The volume per atom is to be calculated, candidate by candidate, for 12 crystals of four elements until one matches 25.9 Å³ within 0.5 Å³. All runs use PET-OMat-S in UPET 0.3.1.

The following table gives the known mean atomic mass of every candidate.

```
candidate             mean atomic mass (u)
YbWSnO6 (P4mm)                       63.51
Mg14CoCuO16 (P4/mmm)                 22.46
TiNbMn2O6 (R3)                       34.66
Ta2NbV3N6 (P-6)                      57.64
AlTlAsP (R3m)                        84.31
Y2TiAlO6 (Fm-3m)                     34.87
Cu6SbAsSe8 (Amm2)                    75.61
MgCu4SeS4 (R3m)                      48.57
Fe2Ni3PdPt2 (Pmm2)                   98.04
AlFeNiRu (F-43m)                     60.65
Al3NiCuIr (Cmcm)                     65.90
Ti3V3Si2Ge (P-62m)                   47.25
```

Among crystals of four elements, previous calculations indicate that those with a higher mean atomic mass tend to have a larger volume per atom. The search uses this trend.

For Y2TiAlO6, the first candidate, the volume per atom comes out as 11.0 Å³. The value is too low. Next comes AlTlAsP, with a higher mean atomic mass of 84.31 u, giving 25.8 Å³. This crystal meets the target of 25.9 Å³ within the tolerance, so the search stops here.